# Candidate search for a specified minimum direct gap among crystals of three elements

This search looked for a crystal among 10 crystals of three elements whose minimum direct gap was 2.338 eV to within 0.100 eV. Each candidate was calculated separately with MS2 in VASP 6.6.1. These calculations started from structures that had already been relaxed with r2SCAN.

Values of mean atomic mass, available in advance for all candidates, are listed here.

| candidate | structure | mean atomic mass (u) |
|---|---|---|
| Ba3SbN | P6_3/mmc | 109.55 |
| TaSN | P2_1/c | 75.67 |
| Mg6ZnO7 | R-3m | 23.09 |
| TlSbO3 | R-3 | 74.83 |
| Na5Cd2As3 | I4/mmm | 56.45 |
| CaCo2O4 | spinel | 31.71 |
| Al3InSb4 | I-42m | 85.35 |
| ScTaO4 | P2/c | 48.32 |
| AlBiO3 | R3c | 56.79 |
| CoCuO2 | R-3m | 38.62 |

Among crystals of three elements, a higher mean atomic mass had mostly gone with a smaller minimum direct gap in earlier results, and the choice was guided by this.

The search began with Na5Cd2As3, whose minimum direct gap came out as 0.390 eV. Since the last result fell short of the target, Mg6ZnO7 was tried next, as its mean atomic mass of 23.09 u was lower. It gave 3.776 eV. A straight line through the last two results put the target at a mean atomic mass of about 37.26 u. Of the remaining candidates, CoCuO2 came nearest, with 38.62 u, and it gave 1.821 eV. A straight line through the last two results gave about 34.51 u for the mean atomic mass at the target. The candidate left closest to this was CaCo2O4, at 31.71 u, and it gave 2.327 eV. With a result within the tolerance around the target of 2.338 eV, this crystal was taken as the match after four runs.